The goal was to find, among 10 crystals that contain selenium, a crystal with a minimum direct gap of 0.70 eV, give or take 0.08 eV. Candidates were calculated one by one with PW91 in SIESTA 5.4.2. Before the search, the mean atomic mass was on hand for all candidates:

```
candidate      structure  mean atomic mass (u)
Mg5Zn3Se8            R3m                 59.34
Mg4Se3S              R3m                 45.77
ZnCdSe2              R3m                 83.93
Pb4SeS3             R-3m                125.49
ZnCdSeS             P3m1                 72.21
Mg2SeS               R3m                 39.91
Rb2Se       antifluorite                 83.30
Sr4GeTe4Se           R3m                101.25
Zn5SeS4              R3m                 53.41
Cd4HgSe5             R3m                104.51
```

The choice of candidates drew on a pattern seen earlier in crystals that contain selenium: where the mean atomic mass was higher, the minimum direct gap was mostly smaller.

Zn5SeS4 was calculated first. Its minimum direct gap came to 1.60 eV. With the result too high, the next pick was ZnCdSe2, whose mean atomic mass was higher at 83.93 u. It gave 0.70 eV. The match was close enough to 0.70 eV, and the search among the crystals ended with this one.